At which biaxial strain in the (0001) plane the minimum direct gap of LiF (wurtzite) reaches 7.50 eV, within 0.02 eV, is determined below by a series of LDA (VWN) calculations in FLEUR MaX-R8.1. Structural relaxation preceded the calculations and was carried out with PBEsol. The available runs are restricted to the settings -2, -1, 0, +1 and +2 %.

A first calculation at 0 % gives 7.44 eV. As the value is too low and its dependence on the setting is not yet known, the next run is placed at +2 %. It gives 7.29 eV. From the last two runs, a linear estimate puts the target at approximately -0.8 %. The next run is therefore at -1 %, the nearest setting available, and gives 7.54 eV. The results for -1 % and 0 % enclose the target of 7.50 eV, but both miss it by more than the tolerance, and no other setting lies between them. The best available result is 7.54 eV, for -1 %. A linear estimate puts the target at about -0.6 %.